**Finding the biaxial strain in the (10-10) plane that gives TaCo6W (P-6m2) a chosen strain normal to the plane**

My aim was to find the biaxial strain in the (10-10) plane for which the strain normal to the plane of TaCo6W (P-6m2) comes to -1.7 % with an accuracy of 0.2 %. I did this with MACE-MPA-0 in MACE. Only -2, -1, +1 and +2 % could be used as settings in my runs.

My first run, at -2 %, gave 1.7 %.

Because a crystal that is stretched in a plane usually gets thinner across it, and my value was too high, I tried -1 % next and obtained 0.8 %.

The straight line through the two most recent points meets the target at about +1.8 %, so I chose +2 % as the nearest possible setting. This gave -1.6 %.

Since this lies within the tolerance, I took it as the final result and stopped.